# Strain along [100] under uniaxial stress and the transverse strain of AlIn5As6 (Cm)

At which strain along [100] under uniaxial stress does the transverse strain of AlIn5As6 (Cm) come to 0.80 %, within 0.08 %? I used r2SCAN calculations in the unnamed code to find out. Calculations are possible at -3, -1.5, +1.5 and +3 % only, and at no other setting.

At +1.5 %, the first run gives -0.38 %. The current value is too low. From physics, a crystal that is stretched in one direction usually shrinks across it. The next setting is therefore -1.5 %, and there the value is 0.39 %. A straight line through the last two runs reaches the target at about -3.1 %. The nearest setting available is -3 %, which gives 0.78 %. This is within the tolerance, so I ended the search here.